### A search among crystals that contain platinum for a chosen transverse speed of sound

To find a crystal among 11 crystals that contain platinum with a transverse speed of sound of 2.12 km/s, within 0.03 km/s, the candidates were calculated one by one with PET-OMat-S, using UPET.

Each candidate's mean atomic mass was available in advance and is shown in the table below.

| candidate | mean atomic mass (u) |
|---|---|
| CaAg3Pt2 (P6/mmm) | 125.64 |
| La2AuPt (Amm2) | 167.47 |
| Ti2Ni2PtSi (P2_1/m) | 72.71 |
| Ca2ZnPt (Amm2) | 85.15 |
| CoPtSi (half-Heusler) | 94.03 |
| Ti2Pt2SiGe (P-4m2) | 97.77 |
| Pd3Pt (Cu3Au type) | 128.59 |
| Co6NiPt (P-6m2) | 75.92 |
| CrPt5 (Cmmm) | 171.23 |
| MnFe2Pd7Pt2 (Pmm2) | 108.48 |
| CoCuPt2 (P-6m2) | 128.16 |

For crystals that contain platinum, a higher mean atomic mass had mostly coincided with a lower transverse speed of sound in earlier results, so candidates were selected with this in mind.

First, CaAg3Pt2 was calculated, with a result of 1.98 km/s.

As the result lay below the target, Ti2Pt2SiGe was taken next for its lower mean atomic mass of 97.77 u, and it gave 2.62 km/s.

The result was too high. A candidate with a higher mean atomic mass was therefore chosen, MnFe2Pd7Pt2 at 108.48 u, and it gave 2.32 km/s.

The search ended without a match. Based on the results and the rule that guided the search, the wanted crystal should have had a mean atomic mass between 108.48 u and 125.64 u, but none of the untried candidates fell in that range. The closest result was that of CaAg3Pt2, at 1.98 km/s.